The search covers 11 point defects in crystals that contain bismuth, looking for a maximum gap near the Fermi level of 2.557 eV within 0.080 eV, and each candidate is calculated individually with PBEsol in VASP. The table below lists the distance to the site's neighbours for each candidate, taken from earlier calculations.

```
candidate,crystal structure,defect,mean distance to neighbours (Å)
BiSb3Te5Se,–,"Mg-doped, sheet, cell of 20 atoms",2.965
LaSc2BiO6,R3,25% Zr,2.098
BiSb3Te4Se2,–,"Ge-doped, sheet, cell of 20 atoms",2.882
GeSnBi4Se8,–,"25% Pb, sheet",3.040
KBi2SbO6,R3,"P-doped, cell of 40 atoms",1.756
NaTi2BiO6,R3,25% Nb,1.993
K3BiO3,P2_13,"Cd-doped, cell of 28 atoms",2.081
NaLaMg4Bi4,P2/m,25% Te,3.121
ScAlBi2O6,R-3,"Pb-doped, cell of 40 atoms",2.467
Na3BiO4,P2/c,"Ag-doped, cell of 32 atoms",2.447
NbZn2BiN4,Pm,"Sn-doped, −0.75% biaxial strain in the (010) plane, cell of 32 atoms",2.198
```

Earlier results for point defects in crystals that contain bismuth show that those with a larger distance to the site's neighbours mostly have a smaller maximum gap near the Fermi level, which helps guide the choice of the next candidate.

Ag-doped Na3BiO4 was calculated first and gives a maximum gap near the Fermi level of 1.887 eV. The value falls short, so the next choice is LaSc2BiO6 with 25% Zr, whose distance to the site's neighbours of 2.098 Å is smaller. Its result is 1.847 eV. The result for LaSc2BiO6 with 25% Zr moved away from the target, against the rule of thumb, so the distance to the site's neighbours is evidently not all that matters. The search continues regardless. As the result lies below the target, the search continues with P-doped KBi2SbO6, where the distance to the site's neighbours is smaller at 1.756 Å, and obtains 2.541 eV. This crystal fits the requirement, so no further candidates need to be checked.